## Finding the share of Ga replaced by In that gives AlGa2Sb2As (Cm) the density we want

At which share of Ga replaced by In does AlGa2Sb2As (Cm) reach a density of 4.84 g/cm³, within 0.01 g/cm³? We answer that by running MACE-MPA-0 calculations in MACE. We can only run it at 0, 25, 50, 75 and 100 %, so those are the settings to pick from.

The first run, at 75 %, gives 4.98 g/cm³. The value is above the target, but one run doesn't tell us which way to move. At 25 % we get 4.89 g/cm³.

We're getting closer, but we need to go further. At 0 % we get 4.84 g/cm³. That does it: at 0 % we get 4.84 g/cm³, which meets the target of 4.84 g/cm³ after three runs.